**Tuning the volume per atom of WMoTe2Se2 (P-6m2) by varying the biaxial strain in the (0001) plane**

The task is to find the biaxial strain in the (0001) plane at which WMoTe2Se2 (P-6m2) has a volume per atom of 22.873 Å³, within 0.030 Å³. The calculations are carried out with r2SCAN+D3(BJ) in GPAW. Calculations can only be run at the following settings: -0.5, 0, +0.5 and +1 %.

At 0 %, the first calculation gives 22.717 Å³. Our value is too low. It is known that stretching a crystal usually gives it more volume, so the search continues with +1 %. This gives 23.070 Å³. A linear estimate from the last two runs puts the target at about +0.44 %. The nearest setting we can use is +0.5 %, giving 22.893 Å³. This result is close enough to the target, so no further runs are needed.

For reference, all of the runs are collected in the following table in the order they were made.

```
strain (%),volume per atom (Å³)
0,22.717
1,23.070
0.5,22.893
```